The density of states near the Fermi level of crystals that contain yttrium: a targeted search

Which of 11 crystals that contain yttrium has a density of states near the Fermi level of 0.56 states/eV per atom, within 0.02 states/eV per atom? The density of states near the Fermi level was calculated for one candidate at a time with PBEsol in VASP 6.6.1.

The mean nearest-neighbour distance of each candidate is known from earlier calculations and is listed in the table below.

\begin{tabular}{lrr}
\hline
candidate & structure & mean nearest-neighbour distance (Å) \\
\hline
YNbB4 & Pmmm & 2.033 \\
YPt2Sn & Heusler & 2.913 \\
YInB2N4 & Pmmm & 2.175 \\
Y3Mg2Al & P-3m1 & 3.171 \\
YPd2Si2 & I4/mmm & 2.525 \\
LuYInNi2 & Amm2 & 2.599 \\
YScGaAu & F-43m & 2.994 \\
Y2FeRuSi2 & P-4m2 & 2.548 \\
Y3Zn2Pd & P4/mmm & 3.012 \\
YZn & CsCl type & 3.049 \\
YSn3 & Cu3Au type & 3.285 \\
\hline
\end{tabular}

Within crystals that contain yttrium, the mean nearest-neighbour distance and the density of states near the Fermi level have mostly risen together in earlier results, those with a larger mean nearest-neighbour distance having a higher density of states near the Fermi level. The next candidate is chosen accordingly.

The search begins with YPd2Si2, which gives 0.50 states/eV per atom. The next candidate is LuYInNi2, selected for its larger mean nearest-neighbour distance of 2.599 Å, since the previous value was too low. Its result is 0.55 states/eV per atom. This crystal meets the target within the tolerance and is the one sought.